The pressure at which SnBi2Te4 (I-4m2) reaches a given density

To find the pressure at which SnBi2Te4 (I-4m2) has a density of 7.17 g/cm³ (within 0.03 g/cm³), calculations were run with PBE using VASP. Within this data set, results can only be looked up at 0, 1, 2, 3 and 4 GPa.

The first run, at 0 GPa, gives 6.88 g/cm³. Because pressure raises the density, a value that is too low tells us which side to search next. The next setting is 1 GPa, with a result of 7.06 g/cm³.

Following a straight line through the two most recent runs, the target would be met at roughly 1.6 GPa. At 2 GPa, the nearest setting, the result is 7.23 g/cm³. The search ends without a match. Of the available settings, 1 GPa and 2 GPa are neighbours, and their results fall on either side of 7.17 g/cm³. Neither lies within the tolerance. The nearer one is 2 GPa, at 7.23 g/cm³. Interpolating linearly between them gives about 1.6 GPa for the target.